Among 10 crystals of three elements, which has a volume per atom of 16.683 Å³, within 0.800 Å³? To find out, we calculated the volume per atom of one candidate at a time with SevenNet-l3i5 in SevenNet.

The following table gives the known mean atomic mass of each candidate.

| candidate | mean atomic mass (u) |
|---|---|
| Mg3Zn5O8 (P3m1) | 33.0 |
| Al2GaSb3 (P3m1) | 81.5 |
| RbLiSe (half-Heusler) | 57.1 |
| HfSiO4 (I4_1md) | 45.1 |
| Mn4SeS3 (P3m1) | 49.4 |
| MnFe3N (P4/mmm) | 47.3 |
| LuBO3 (R-3c) | 46.8 |
| Cu2NCl (P4_2) | 44.1 |
| Fe3Co2Pd5 (C2/m) | 81.8 |
| CdSbO3 (R3) | 56.4 |

Among crystals of three elements, a higher mean atomic mass mostly goes with a larger volume per atom, according to earlier results. This guides which candidate to try next. For the first candidate, Mg3Zn5O8, the calculation yields a volume per atom of 12.342 Å³. Since the result is too low, we moved to a higher mean atomic mass and calculated Cu2NCl (44.1 u), obtaining 16.831 Å³. That matches the target of 16.683 Å³, so this is the crystal sought, found after two runs.